Among 12 crystals that contain selenium, the one with a minimum direct gap of 1.7 eV, within 0.1 eV, is sought. The minimum direct gap is calculated for one candidate at a time with PBE in FLEUR. Prior to these calculations, all structures had been relaxed with LDA. The table below summarizes the mean atomic mass of each candidate, which does not need to be calculated.

```
candidate  structure  mean atomic mass (u)
Pb3TeSeS        P3m1                 143.4
Cu2Se          Pn-3m                  68.7
Pb2TeSe         R-3m                 155.2
ZrHfSe4        P-4m2                  97.6
ZnSe        wurtzite                  72.2
PbSe       rock salt                 143.1
Zn4SeS3         P3m1                  54.6
MgPbSe2         P3m1                  97.4
AlCuSeS          R3m                  50.4
Cd2SeS           R3m                  84.0
NaTaSeS        P-6m2                  78.7
ZnCdSe2        P-4m2                  83.9
```

Among crystals that contain selenium, earlier results indicate that the minimum direct gap is mostly smaller where the mean atomic mass is higher. This trend was used in selecting candidates.

The calculation for Pb3TeSeS, chosen as the first candidate, gives 0.3 eV.

A crystal with a lower mean atomic mass is required because the result lies below the target. ZnSe, with a mean atomic mass of 72.2 u, is calculated next and gives 1.5 eV.

From a linear estimate, a mean atomic mass of about 60.3 u is expected to give the target. The calculation is therefore performed for Zn4SeS3 (54.6 u), the closest remaining candidate, giving 1.9 eV.

The straight line through the latest two results reaches the target near a mean atomic mass of 63.4 u. Cu2Se, whose mean atomic mass of 68.7 u is the closest of the remaining candidates, is calculated next and gives 1.7 eV.

This is within the tolerance of the target, 1.7 eV, and this crystal is therefore identified as the one sought. The search ended after four runs.